# Search over pressure for a chosen Drude plasma energy of NbSiAs (P4/nmm)

Using PBEsol in the unnamed plane-wave code, I search for the pressure that gives NbSiAs (P4/nmm) a Drude plasma energy of 2.154 eV, with a tolerance of 0.010 eV. In this workflow I am limited to the settings 0, 2, 4 and 6 GPa.

The first run, at 0 GPa, gives 2.056 eV.

Because the first run, at the end of the range, gave a value that was too low, I could only move in one direction. I chose 4 GPa and obtained 2.214 eV.

Drawing a straight line through the last two points, I expect the target at about 2.5 GPa. The run at 2 GPa, the nearest setting, gives 2.151 eV.

That is within the tolerance, so the search stops here.